From a set of 14 films with (100) faces, a crystal with an electron affinity of 3.67 eV, within 0.07 eV, is to be found by successive PBEsol calculations with VASP 6.6.1.

Below, the candidates are given with the band gap known from earlier calculations.

\begin{tabular}{lrrr}
\hline
candidate & crystal structure & film & band gap (eV) \\
\hline
Pb5TeSe2S2(100) & I4mm & 8.6 Å & 0.752 \\
In3As2N(100) & Imm2 & 4.0 Å & 1.546 \\
SiGe4(100) & C2/m & 11.5 Å, H-capped & 0.892 \\
SiSn(100) & Pmma & 4.2 Å, H-capped & 0.272 \\
KLiZnS2(100) & I-4m2 & 7.8 Å & 2.637 \\
Al4InSb4P(100) & I-4 & 9.6 Å & 0.658 \\
AlGaInAs3(100) & Imm2 & 4.1 Å & 1.422 \\
Al2Ga2P3Cl3(100) & C2 & 15.4 Å & 1.209 \\
InAlN2(100) & Pmn2\_1 & 4.9 Å & 0.756 \\
CdAg2SiTe4(100) & I-42m & 12.5 Å & 0.811 \\
MgZn2Te2Se(100) & Imm2 & 4.3 Å & 2.426 \\
ZrSe2(100) & P2\_1/c & 12.8 Å & 0.312 \\
Cs2S3(100) & Cmc2\_1 & 15.1 Å & 1.434 \\
Ga3In2As5(100) & C2 & 18.5 Å & 0.840 \\
\hline
\end{tabular}

In previous results for films with (100) faces, the band gap and the electron affinity tend to move in opposite directions, so a larger band gap is taken to indicate a smaller electron affinity when candidates are selected.

For InAlN2(100), chosen as the starting candidate, the electron affinity is found to be 4.47 eV. A larger band gap is sought next because the value is too high, and In3As2N(100), with a band gap of 1.546 eV, gives 3.73 eV. This crystal is therefore the one sought, and the search was ended after two runs.